# SrHfBi2Sb4 (P4/mmm): finding the biaxial strain in the (001) plane that gives the wanted density

We want the density of SrHfBi2Sb4 (P4/mmm) to be 8.49 g/cm³, give or take 0.01 g/cm³. The setting we change is the biaxial strain in the (001) plane. Each run is a PET-MAD-S 1.6 calculation in UPET 0.3.1. Only a fixed set of settings can be run: 0, +1, +2 and +3 %.

We start at 0 %. The result is 8.66 g/cm³. With the value too high, we look to what we know: stretching a crystal usually lowers its density. This points to +1 %, which gives 8.57 g/cm³. Using a straight line through the last two runs, we expect the target near +1.9 %. The closest setting is +2 %, and it gives 8.49 g/cm³. That is within the tolerance, so the search stops here.

The following table sums up the runs. Rows follow the order in which they were made.

```
strain (%)  density (g/cm³)
0                      8.66
1                      8.57
2                      8.49
```